**Finding the biaxial strain in the (110) plane that gives CrCo2Si (Heusler) a chosen volume per atom**

Using PET-OMat-S in UPET, I searched for the biaxial strain in the (110) plane at which CrCo2Si (Heusler) has a volume per atom of 10.91 Å³, with a tolerance of 0.04 Å³. In practice, runs were possible at the following settings and no others: -4.5, -3, -1.5 and 0 %.

The first run, at 0 %, gives 11.20 Å³. It is known that stretching a crystal usually gives it more volume. As the result up to this point was too high, this pointed towards -3 %, which gave 10.78 Å³. The last two runs, joined by a straight line, point to about -2.1 %. At -1.5 %, the closest setting to that, the value is 10.99 Å³. The search found no setting within the tolerance. The results for -3 % and -1.5 %, which are neighbours, lie on either side of the target of 10.91 Å³. Of these, -1.5 % is closer, with 10.99 Å³. By linear interpolation, the target would be reached at about -2.1 %.